**Finding the strain along [110] under uniaxial stress that gives Si2GeC (P-4m2) the wanted Fermi velocity**

For Si2GeC (P-4m2), we look for the strain along [110] under uniaxial stress at which the Fermi velocity comes to 4.89 ×10⁵ m/s, allowing 0.02 ×10⁵ m/s either way. We use rSCAN in VASP for each calculation. A different method, PBEsol, was used earlier to relax the crystal structures. Only the settings -1.6, -0.8, 0, +0.8 and +1.6 % can be used for the runs, so we have to pick from this list.

For a start, we try 0 %, which gives 5.02 ×10⁵ m/s. This value is above the target. With only one run, we cannot yet tell which direction helps, so we try −1.6 % next and get 5.21 ×10⁵ m/s.

A straight line through the last two runs reaches the target at about +1.09 %. The nearest setting available is +0.8 %, and it gives 4.90 ×10⁵ m/s. This result is within the tolerance, and we are done after three runs.